### Tuning the mean nearest-neighbour distance of AlRu (CsCl type) by varying the biaxial strain in the (001) plane

The question is at which biaxial strain in the (001) plane the mean nearest-neighbour distance of AlRu (CsCl type) reaches 2.560 Å, within 0.002 Å. I answered it with revTPSS calculations in VASP 6.6.1. Calculations can only be done at -2.4, -1.2, 0, +1.2 and +2.4 %.

The first run is at +1.2 % and gives 2.592 Å. So far the value is too high. The next setting follows from the fact that stretching a crystal usually moves its atoms apart, which points to 0 %. Its result is 2.581 Å. A straight line through the last two runs reaches the target at about -2.3 %. The nearest available setting is -2.4 %, which gives 2.560 Å. With this result inside the tolerance, the search is complete after three runs.